The question considered here is which biaxial strain in the (0001) plane brings the in-plane stress of TaVN2 (P-6) to 12.642 GPa, to within 1.000 GPa. It is answered by calculations in UPET with PET-OMAD-S. Runs were possible at -2, -1, +1 and +2 % only, and the discussion below is confined to these settings.

Beginning at +1 %, the first run returns 6.331 GPa.

At +2 %, the calculation gives 12.326 GPa. This setting was selected because the preceding value was too low and because more stretching needs more tensile stress.

With this result, the target of 12.642 GPa is met within the tolerance, and the search concludes after two runs.